Among 11 crystals of space group P-6m2, we are looking for a mean nearest-neighbour distance of 2.0249 Å, within 0.0300 Å, calculating one candidate after another with PET-MAD-S 1.6 in UPET 0.3.1.

Below is the mean atomic mass for every candidate, known before the search starts.

\begin{tabular}{lr}
\hline
candidate & mean atomic mass (u) \\
\hline
BaLiSb & 88.7 \\
IrRu5 & 116.3 \\
CdCuPF & 56.5 \\
CdHgPF & 90.7 \\
Ti6InSn & 65.1 \\
Mg2MoC2F & 31.3 \\
SnPbP2 & 97.0 \\
CaCdAsCl & 65.7 \\
NbCu2BrN2 & 54.7 \\
Mg2MoBrN2 & 42.1 \\
In3Cd2Ag3 & 111.6 \\
\hline
\end{tabular}

Among crystals of space group P-6m2, a higher mean atomic mass has mostly gone with a larger mean nearest-neighbour distance in earlier results, so that is our guide here.

Our first calculation, for IrRu5, gives 2.6426 Å.

Too high. Going to a lower mean atomic mass, we tried Ti6InSn (65.1 u) and got 2.9312 Å.

The rule of thumb did not hold for Ti6InSn, whose result is further from the target. Other factors besides the mean atomic mass play a part, so we keep going. To bring the value down to the target, we chose a crystal with a lower mean atomic mass, namely Mg2MoC2F at 31.3 u. The result is 2.0148 Å.

So this is the crystal we were looking for, and the search ends after three runs.